The Fermi velocity of 8 crystals that contain iodine is not yet known. One with 6.0 ×10⁵ m/s, within 0.2 ×10⁵ m/s, is wanted. They are calculated one at a time with PBEsol in the unnamed code. Earlier calculations give the volume per atom for each candidate. They are listed below.

```
candidate        volume per atom (Å³)
NiI (rock salt)                19.014
AlI (NiAs type)                31.863
Zn2AsI (P-6m2)                 21.693
LaI (NiAs type)                31.297
Zn2PI (P-6m2)                  20.416
CaTiAsI (Pmm2)                 30.543
Zn2SbI (P-6m2)                 24.409
AgHgI2 (P3m1)                  37.850
```

Earlier results for crystals that contain iodine show that a larger volume per atom mostly goes with a lower Fermi velocity. This guides the choice among the candidates.

The search starts with CaTiAsI. The result is 1.6 ×10⁵ m/s. The result lies below the target. Next is Zn2PI, with a smaller volume per atom of 20.416 Å³. It gives 5.5 ×10⁵ m/s. A linear estimate from the last two results gives a volume per atom of about 19.118 Å³. The nearest remaining candidate is NiI, with 19.014 Å³. Its result is 6.2 ×10⁵ m/s. This crystal meets the target of 6.0 ×10⁵ m/s. The search stops here.